The density of states near the Fermi level of crystals that contain magnesium: a search for a target value

Our question: which of 9 crystals that contain magnesium has a density of states near the Fermi level of 0.960 states/eV per atom, within 0.030 states/eV per atom? We calculate the density of states near the Fermi level for one candidate at a time, with rSCAN in VASP. Before these calculations, each structure was relaxed with PBEsol.

We already know the mean atomic mass for every candidate. Here it is:

```json
[
  {"candidate": "MgZrBi2", "structure": "R-3m", "mean atomic mass (u)": 133.4},
  {"candidate": "LiMgIn2", "structure": "F-43m", "mean atomic mass (u)": 65.2},
  {"candidate": "Mg2MoN2F", "structure": "P-6m2", "mean atomic mass (u)": 31.9},
  {"candidate": "MgAuPd6", "structure": "P4/mmm", "mean atomic mass (u)": 107.5},
  {"candidate": "Mg6BiAs3", "structure": "R-3m", "mean atomic mass (u)": 58.0},
  {"candidate": "MgZrAs2", "structure": "R-3m", "mean atomic mass (u)": 66.3},
  {"candidate": "CaMgCuO3", "structure": "Imm2", "mean atomic mass (u)": 29.3},
  {"candidate": "MgSiSb2", "structure": "P4/mmm", "mean atomic mass (u)": 74.0},
  {"candidate": "GdMg2", "structure": "cubic Laves", "mean atomic mass (u)": 68.6}
]
```

We can use a trend seen in crystals that contain magnesium. Those with a higher mean atomic mass mostly have a higher density of states near the Fermi level.

First up: CaMgCuO3. We get a density of states near the Fermi level of 0.115 states/eV per atom.

With the result below the target, the search moved to MgAuPd6, whose mean atomic mass is higher at 107.5 u, and obtained 0.949 states/eV per atom.

This crystal meets the target, 0.960 states/eV per atom, and we stop after two runs.